### Screening crystals that contain silicon by Debye temperature

The target is a Debye temperature of 341 K, with a tolerance of 10 K. We compute candidates from 10 crystals that contain silicon one after the other, using SevenNet-l3i5 in SevenNet.

The following table gives the known mean atomic mass of each candidate:

| candidate | mean atomic mass (u) |
|---|---|
| NbSi2Ge4Pb (Pm) | 81 |
| CdCu2SiSe2S2 (Fmm2) | 61 |
| Cd4SiSnO8 (F-43m) | 52 |
| LaPt2Si2 (I4/mmm) | 117 |
| Ni3IrSi3Ge (Pm) | 66 |
| Si2GeSnO8 (C2) | 31 |
| ZrHfTi2Si8 (Pm) | 49 |
| HfTi2SiO8 (Pmmm) | 36 |
| Mg2SiSnO6 (Cm) | 29 |
| Ta4Si7Ge (Imm2) | 83 |

Among crystals that contain silicon, a higher mean atomic mass has mostly gone together with a lower Debye temperature in earlier results, and the search makes use of this.

1. We begin with ZrHfTi2Si8 and find 492 K.
2. Since the result is too high, we go to a higher mean atomic mass: NbSi2Ge4Pb, at 81 u, gives 209 K.
3. A straight line through the last two results puts the target at a mean atomic mass of about 66 u. Among the remaining candidates Ni3IrSi3Ge comes nearest (66 u), and it gives 343 K.

That is within the tolerance, so the search has found its crystal.